# Biaxial strain in the (0001) plane as a control parameter for the in-plane stress of Si3Sn (P3m1)

For Si3Sn (P3m1), the biaxial strain in the (0001) plane is sought at which the in-plane stress comes to -1.30 GPa, with a tolerance of 0.20 GPa. Each run is a GFN1-xTB calculation in tblite. Calculations are available only at -1.6, -0.8, +0.8 and +1.6 %.

The initial run is made at -1.6 % and gives -2.46 GPa. So far the value is too low. It is known that more stretching needs more tensile stress. The next run accordingly used +0.8 % and obtained 1.03 GPa.

A straight line through the previous two results crosses the target at about -0.80 %. Taking the nearest available setting, -0.8 %, yields -1.21 GPa. This lies within the tolerance, and the search ends after three runs.